Identifying a crystal with the required minimum direct gap from among crystals of space group P3m1 that contain nitrogen

The task is to find which of 14 crystals of space group P3m1 that contain nitrogen has a minimum direct gap of 0.891 eV, to within 0.200 eV. The minimum direct gap is calculated for one candidate at a time with G0W0@PBE in VASP. All structures were first relaxed at the r2SCAN level. The mean atomic mass of each candidate is already known and is listed below.

```
candidate  mean atomic mass (u)
AlB2PN2                      18
YGa2BN4                      37
MgSiN2                       20
AlB5N6                       14
ScIn2BN4                     43
Ga3AlN4                      37
Al2GaB3N6                    20
AlBN2                        16
In3BN4                       51
InAlN2                       42
MgGeN2                       31
YAlBN3                       28
YAlN2                        36
ScGaN2                       36
```

Past results for crystals of space group P3m1 that contain nitrogen suggest that a higher mean atomic mass mostly means a smaller minimum direct gap, and this is used to guide the search.

The first calculation, for Ga3AlN4, yields 3.610 eV. The value exceeds the target. We therefore moved to In3BN4, whose mean atomic mass is higher at 51 u, and obtained 0.503 eV. The value falls short of the target. We therefore moved to ScIn2BN4, whose mean atomic mass is lower at 43 u, and obtained 1.272 eV. Outcome: no match found. The guiding rule, taken together with the results so far, places the mean atomic mass of the required crystal between 43 u and 51 u. No untried candidate lies in that interval. Closest result recorded: ScIn2BN4, with 1.272 eV.